## Finding the pressure that gives Co4Si3Ge (R3) a chosen lattice parameter a

We seek the pressure at which Co4Si3Ge (R3) has a lattice parameter a of 6.306 Å, to within 0.002 Å, and we use PBE in VASP 6.6.1 to find it. We can run the calculation only at 0, 1.5, 3 and 4.5 GPa.

A first calculation at 0 GPa returns 6.322 Å.

The value so far is too high. Since pressure usually shortens the lattice parameters, the next run moves to 1.5 GPa, which gives 6.307 Å. This meets the target 6.306 Å within the tolerance and ends the search after two runs.